We wish to determine the share of Pb replaced by Mg for which PbSe (rock salt) has a lattice parameter a of 6.19 Å, allowing a tolerance of 0.04 Å. Each trial is a calculation with PET-OMat-S, carried out in UPET. Only the settings 0, 25, 50, 75 and 100 % may be used for runs. Intermediate values are not accessible.

At 100 %, the initial run gives 5.51 Å.

The first run was placed at one end of the range of settings, and its result came out too low. Only settings on one side are left to try, so the search moves to 75 %, which gives 5.75 Å.

Drawing a straight line through the two most recent points, we expect the target at roughly 29 %. The closest setting we can use is 25 %. It gives 6.09 Å.

A straight line through the last two runs reaches the target at about 10 %. The nearest available setting is 0 %, which gives 6.22 Å.

This value is close enough to 6.19 Å, and the search is complete after four runs.